This section determines the strain along [100] under uniaxial stress that brings the minimum direct gap of YScAl2N4 (Pmm2) to 0.772 eV within 0.008 eV. The calculations use LDA in Quantum ESPRESSO. Our calculations admit no settings other than -4.5, -3, -1.5 and 0 %.

We start the search at 0 %, which gives 0.814 eV. An extreme setting starts the search, and its result exceeds the target. This leaves candidates on one side only. Among them, −1.5 % comes next and gives 0.768 eV. Here the result reaches the target of 0.772 eV within the tolerance, and the search ends. To reach exactly 0.772 eV, interpolation between the runs suggests about −1.37 %.